A crystal with a chosen band gap, picked from crystals of four elements

Target: a band gap of 4.6 eV, within 0.2 eV. Candidates: 14 crystals of four elements. Each is calculated in turn with LAK in VASP. The crystal structures come from an earlier relaxation with LDA. The mean atomic mass is known for all candidates and is given here.

| candidate | structure | mean atomic mass (u) |
|---|---|---|
| ZnCr6GeC2 | P4/mmm | 47 |
| FeSiGeO6 | P2 | 28 |
| YTaSi2O8 | I-4m2 | 38 |
| Ta2NbRuO8 | Cmm2 | 57 |
| TaVCrC | P-3m1 | 74 |
| Sc2AlGaO6 | Cm | 28 |
| CaCdSi2O6 | C2/c | 30 |
| ScAl2BiO6 | I-42m | 40 |
| AlSiGeO6 | P2 | 25 |
| Hf2SiGe3N8 | C2 | 51 |
| Zn3Cd2Se2S3 | R3m | 68 |
| Mn6ZnGeC2 | P4/mmm | 49 |
| ZrHfCN | R3m | 74 |
| Li4Si3GeO10 | P1 | 19 |

For crystals of four elements, earlier results indicate that the band gap is mostly smaller where the mean atomic mass is higher. The search uses this to decide which candidate to try. Sc2AlGaO6 is calculated first. It gives 4.9 eV. This is too high. The next candidate is YTaSi2O8, whose mean atomic mass is higher, at 38 u. It gives 4.2 eV. By a straight line through the two latest results, the target lies near a mean atomic mass of 32 u. CaCdSi2O6 is closest among the rest, at 30 u, and gives 4.6 eV. CaCdSi2O6 meets the target with 4.6 eV. The search took three runs.